The question is which strain along [11-20] under uniaxial stress gives CoCl2 (R-3m) a volume per atom of 20.936 Å³, within 0.009 Å³. It is answered by calculations with rVV10, carried out in the unnamed plane-wave code. Calculations are available only at the following settings: -0.8, 0, +0.8 and +1.6 %.

The first run, at 0 %, gives 20.811 Å³. Because stretching a crystal usually gives it more volume, a value that is too low points the search towards +0.8 %, where the result is 20.872 Å³. Drawing a straight line through the last two results gives about +1.64 % for the target. The run is made at +1.6 %, the nearest available setting, and yields 20.932 Å³. This is within the tolerance, and the search ends after three runs.

The following table gives each of these runs in turn, in the order in which they were carried out.

```
strain (%)	volume per atom (Å³)
0	20.811
0.8	20.872
1.6	20.932
```